### Which biaxial strain in the (0001) plane sets the density of HfSiC2 (R3m) to a given value

Calculations with PBEsol in VASP were used to find the biaxial strain in the (0001) plane at which the density of HfSiC2 (R3m) is 7.65 g/cm³, within 0.03 g/cm³. There are no runs outside -2.4, -1.2, 0, +1.2 and +2.4 %, so intermediate settings cannot be checked.

Starting at +1.2 % gives 7.26 g/cm³. The value so far is too low. Since stretching a crystal usually lowers its density, the next setting to try is 0 %, which gives 7.38 g/cm³. A straight-line estimate through the last two runs gives about -2.7 %. Running the nearest setting, -2.4 %, yields 7.65 g/cm³. That is close enough to 7.65 g/cm³ to be within the tolerance, so no further runs are needed.